## On the strain along [001] under uniaxial stress required for a given mean nearest-neighbour distance of NiGe (Pnma)

For NiGe (Pnma), the strain along [001] under uniaxial stress is sought at which the mean nearest-neighbour distance equals 2.3002 Å within a tolerance of 0.0003 Å. The calculations are done with HSEsol in the unnamed plane-wave code. Only the settings -2, -1, 0, +1 and +2 % are available for the runs.

At 0 %, the first calculation yields 2.3030 Å.
With the value too high, the choice of the next setting follows from physics: stretching a crystal usually moves its atoms apart. The run at -2 % gives 2.2997 Å.
The runs at -2 % and 0 % lie on either side of the target. The next run, at -1 %, gives 2.3010 Å.
No available setting meets the target of 2.3002 Å. The neighbouring settings -2 % and -1 % bracket it, yet both results fall outside the tolerance. The nearest is -2 %, at 2.2997 Å, and linear interpolation between the two places the target at about -1.6 %.

A complete list of the runs, given in the order in which they were performed, is provided in the table below.

| strain (%) | mean nearest-neighbour distance (Å) |
|---|---|
| 0 | 2.3030 |
| -2 | 2.2997 |
| -1 | 2.3010 |